A search was undertaken among 12 crystals of four elements for a volume per atom of 23.12 Å³, within 0.50 Å³. Candidates are treated individually, with PBE in VASP 6.6.1.

For all candidates the mean atomic mass is available in advance. The values are as follows.

| candidate | structure | mean atomic mass (u) |
|---|---|---|
| AlIn2B2As | Immm | 58.9 |
| RbGaAsO4 | F-43m | 42.0 |
| Al4BSbP2 | P3m1 | 37.8 |
| Na2MgSb2O6 | R-3 | 37.3 |
| Zn2CdSeS2 | Cmc2_1 | 64.4 |
| CaTiOs2Br2 | P4mm | 104.7 |
| ScBiTe3S | P4mm | 111.5 |
| In5Bi7Te5Se7 | Cm | 134.5 |
| Na2Li2ZrP2 | I4/mmm | 30.4 |
| Yb2Be2SiS2 | Immm | 65.2 |
| GaIn3Sb2N2 | P4/mmm | 85.7 |
| Al4BSbP2 | P-42m | 37.8 |

For crystals of four elements, a higher mean atomic mass has mostly been accompanied by a larger volume per atom in earlier results. This relation is used to direct the search. The search started from Al4BSbP2 (P3m1), for which the calculated volume per atom is 21.44 Å³. Since the value falls short of the target, the next candidate was chosen with a higher mean atomic mass. This is RbGaAsO4, at 42.0 u, and the result was 21.79 Å³. As the value is too low, the search moved to a higher mean atomic mass, taking AlIn2B2As (58.9 u). The outcome was 19.70 Å³. The result for AlIn2B2As did not follow the rule of thumb and moved away from the target. The mean atomic mass is therefore not the sole determinant, and the search continues. Since the value falls short of the target, the next candidate was chosen with a higher mean atomic mass. This is Yb2Be2SiS2, at 65.2 u, and the result was 22.95 Å³. Yb2Be2SiS2, with a result of 22.95 Å³, fulfils the target, and the search is complete.